At which strain along [100] under uniaxial stress does the maximum zone-centre phonon frequency without LO shift of RuP2 (Pnnm) reach 499 cm⁻¹, within 1 cm⁻¹? We answer this with calculations using r2SCAN in VASP. Only a fixed set of settings is available. These are 0, +1, +2 and +3 %.

At 0 %, the first run gives 506 cm⁻¹.

The first run used the setting at one end of the range, and its result was too high. Only settings on one side of it are left. The next run uses +1 %. It gives 503 cm⁻¹.

By a straight line through the last two points, the target lies at about +2.3 %. We run at +2 %, the nearest setting. This gives 499 cm⁻¹.

The result agrees with 499 cm⁻¹ within the tolerance. The search ends after three runs.